This search looked for a crystal among 16 germanium vacancies in crystals that contain tin whose defect formation energy came to 3.818 eV within 0.100 eV, calculating each candidate in turn with PET-MAD-S 1.6 in UPET.

Values of the maximum shift of a host atom, taken from earlier calculations, were available for all candidates and are listed below.

| candidate | crystal structure | defect | max. shift of a host atom (Å) |
|---|---|---|---|
| Ge2SnTe3 | Cm | Ge vacancy (site 2 of 2), cell of 23 atoms | 0.3 |
| Si5Ge7Sn2 | Imm2 | Ge vacancy (site 2 of 4), cell of 27 atoms | 1.8 |
| SiGe6Sn | P3m1 | Ge vacancy (site 2 of 6), cell of 31 atoms | 0.3 |
| Si6GeSn | P-42m | Ge vacancy, cell of 31 atoms | 0.5 |
| Ge5Sn3 | R3m | Ge vacancy (site 4 of 5), cell of 31 atoms | 1.9 |
| Si2GeSnC2 | Cm | Ge vacancy, cell of 35 atoms | 0.4 |
| Si4Ge2SnC3 | P3m1 | Ge vacancy (4-fold site), cell of 29 atoms | 0.4 |
| GeSn | zinc blende | Ge vacancy, cell of 31 atoms | 0.4 |
| Ge4Sn | Imm2 | Ge vacancy (site 5 of 5), cell of 29 atoms | 0.5 |
| Si3Ge4Sn | P3m1 | Ge vacancy (next to 1 Ge and 3 Sn), cell of 31 atoms | 0.4 |
| GeSn2Te2Se | P3m1 | Ge vacancy, cell of 23 atoms | 0.4 |
| Si3GeSn | R3m | Ge vacancy (site 1 of 2), cell of 29 atoms | 2.0 |
| Si2GeSn | P-4m2 | Ge vacancy, cell of 31 atoms | 0.4 |
| Si4GeSn3 | P-43m | Ge vacancy, cell of 31 atoms | 2.5 |
| Ge3SnTe3Se | P1 | Ge vacancy (site 3 of 3), −1% biaxial strain in the (001) plane, cell of 31 atoms | 0.2 |
| Ge7Sn | R3m | Ge vacancy (site 1 of 7), cell of 31 atoms | 0.4 |

The choice of candidates followed earlier results for germanium vacancies in crystals that contain tin, in which a larger maximum shift of a host atom mostly came with a higher defect formation energy.

The Ge vacancy in Si3Ge4Sn was calculated first and gave 1.021 eV.

A result that low called for a larger maximum shift of a host atom. The next candidate, the Ge vacancy in Si3GeSn, with a maximum shift of a host atom of 2.0 Å, gave 3.870 eV.

This was the crystal that had been looked for, and the search ended.